# The strain along [001] under uniaxial stress that gives CsBiO3 (cubic perovskite) a chosen mean nearest-neighbour distance

Here, LDA calculations in SIESTA 5.4.2 locate the strain along [001] under uniaxial stress that gives CsBiO3 (cubic perovskite) a mean nearest-neighbour distance of 2.347 Å to within 0.002 Å. Runs are possible at -2.4, -1.6, -0.8 and 0 % only.

Starting at -2.4 %, the calculation gives 2.326 Å.

The current value is too low. It is known that stretching a crystal usually moves its atoms apart. This points the search to -1.6 %, and the run there gives 2.334 Å.

A linear estimate from the last two runs puts the target near -0.30 %. The run at 0 %, the closest setting available, gives 2.350 Å.

The target lies between the results at -1.6 % and 0 %, so the next run uses -0.8 %, which lies between them. It gives 2.341 Å.

No available setting meets the target of 2.347 Å. It lies between the results for the neighbouring settings -0.8 % and 0 %, neither of which comes close enough. The nearer one, 0 %, gives 2.350 Å, and linear interpolation places the target near -0.27 %.

The following table gives all runs in the order in which they were made.

```
strain (%)  mean nearest-neighbour distance (Å)
-2.4                                      2.326
-1.6                                      2.334
0                                         2.350
-0.8                                      2.341
```